La2CoO4 (I4/mmm) and strain along [100] under uniaxial stress: a step-by-step search for a wanted uniaxial stress

Suppose we want the uniaxial stress of La2CoO4 (I4/mmm) to be 2.70 GPa, within 0.30 GPa. At which strain along [100] under uniaxial stress does this happen? We find out through calculations with PET-OMat-S, run in UPET. Only -2, -1, +1 and +2 % are available as settings for the runs, and any answer must be chosen from among them.

The first run is made at -2 % and gives a value of -3.14 GPa. Because the current value is too low, we need to push it the other way. Here a basic physical fact helps: more stretching needs more tensile stress. Following it, we choose +1 % and obtain 1.39 GPa.

Using a straight line through the last two points, we estimate that the target lies at about +1.9 %. The run at +2 %, the nearest available setting, yields 2.78 GPa. That result is close enough to the target, 2.70 GPa, and the search ends after three runs.